Target: a volume per atom of 11.48 Å³ for ZrTa2C3 (P2_1/m), tolerance 0.01 Å³. Variable: strain along [001] under uniaxial stress. Calculations: PBEsol in the unnamed code. The set of permitted settings is -1, -0.5, 0, +0.5 and +1 %. Runs outside this set are not possible.

A first calculation at 0 % returns 11.45 Å³. Status: too low. Because stretching a crystal usually gives it more volume, the search moves to +1 %, which yields 11.51 Å³. From a straight line through the two latest results, the target falls at roughly +0.50 %. The closest available setting is +0.5 %. It yields 11.48 Å³. The target of 11.48 Å³ is met within tolerance, and the search stops here.